Our goal here is a volume per atom of 11.145 Å³ for NaTiSi2O6 (C2/c), within 0.008 Å³. We vary the strain along [100] under uniaxial stress and calculate each setting with PBE in VASP 6.6.1. The settings we can actually compute are -1.5, -0.75, 0, +0.75 and +1.5 %, and that is the full list.

At 0 %, our first calculation gives 11.188 Å³. Right now we are too high. Here the physics helps: stretching a crystal usually gives it more volume. That points us to -1.5 %, which gives 11.104 Å³. The linear estimate from the last two runs puts the target at about -0.77 %. So we go to -0.75 %, the nearest setting we have, which gives 11.145 Å³. We are within the tolerance now, so we can stop. In total it takes three runs.